For KNaHf4Bi2O12 (Pmm2), the biaxial strain in the (100) plane is sought that gives a mean nearest-neighbour distance of 2.109 Å to within 0.001 Å. Each setting is evaluated with SevenNet-l3i5 in SevenNet. Because the runs were restricted to -1, -0.5, 0, +0.5 and +1 %, intermediate settings are not considered here.

At 0 %, the initial calculation yields 2.116 Å. Given that stretching a crystal usually moves its atoms apart, and that the present value is too high, the setting −0.5 % follows. Its result is 2.113 Å. A linear estimate based on the last two results gives about −1.17 %. At −1 %, the nearest available setting, the value is 2.109 Å. The result is close enough to the target value of 2.109 Å, so the search ends after three runs.